# Selecting crystals that contain indium by bulk modulus

Among 14 crystals that contain indium, one with a bulk modulus of 217.8 GPa within 6.0 GPa is sought. SevenNet-0+D3(BJ) calculations in SevenNet treat one candidate at a time.

Known volume per atom of the candidates, from earlier calculations:

```
candidate,structure,volume per atom (Å³)
GaInCu2O4,Pmma,12.56
Y2InN3,Immm,13.97
InN,wurtzite,15.72
In2SiGeO7,Imma,10.26
In5As4P,R3m,27.76
MgIn4CdO8,F-43m,13.66
Sc3InO6,Pc,11.63
In4BiSb3,P-4m2,35.88
GaInS2,P6_3mc,23.96
ScInO3,R3m,13.01
In6Se5S,Cm,29.17
In5Sb4As,Imm2,33.64
GaInO3,R-3,11.39
Ga3InSe2S2,Pm,24.60
```

Earlier results for crystals that contain indium show that those with a larger volume per atom mostly have a lower bulk modulus. This trend guides the choice of candidates, and it applies only to crystals that contain indium.

Starting with GaInS2, the calculated bulk modulus is 33.4 GPa. This is too low, so a crystal with a smaller volume per atom is next: In2SiGeO7, with 10.26 Å³. It gives 218.2 GPa. This crystal is the one sought, and the search ends after two runs.